## Matching a required substitution energy within chlorine-doped crystals that contain sulfur

The substitution energy is to be calculated, candidate by candidate, for 10 chlorine-doped crystals that contain sulfur until one matches 0.94 eV within 0.04 eV. All runs use SevenNet-0 in SevenNet 0.13.0. Previous calculations provide the following values of distance to the site's neighbours for the candidates:

```
candidate	crystal structure	defect	mean distance to neighbours (Å)
Mg2SnPb3S6	P3m1	Cl-doped, cell of 36 atoms	3.1166
Zn3TeSeS	P3m1	Cl-doped, cell of 36 atoms	2.7125
Zn6SeS5	P3m1	Cl-doped, cell of 48 atoms	2.5547
Zn2CdS3	I-4m2	Cl-doped, cell of 30 atoms	2.6472
CdS	P6_3mc	Cl-doped, cell of 48 atoms	2.8091
Zr2Sn2Se3S5	Cm	Cl-doped, cell of 24 atoms	2.7873
PbS	rock salt	Cl-doped, cell of 32 atoms	3.1630
PtS	P4_2/mmc	Cl-doped, −0.75% biaxial strain in the (001) plane, cell of 32 atoms	2.5408
Zn5Se2S3	R3m	Cl-doped, cell of 30 atoms	2.6000
Li5CuSO2	P4/mmm	Cl-doped, cell of 36 atoms	2.7888
```

Prior data on chlorine-doped crystals that contain sulfur link a larger distance to the site's neighbours with a lower substitution energy in most cases. This relation directs the search. We start with Cl-doped Zn6SeS5, which gives 0.12 eV. The value is too low. Next comes Cl-doped PtS, with a smaller distance to the site's neighbours of 2.5408 Å, giving 0.93 eV. Cl-doped PtS gives 0.93 eV, which meets the target of 0.94 eV. In total, two runs were needed.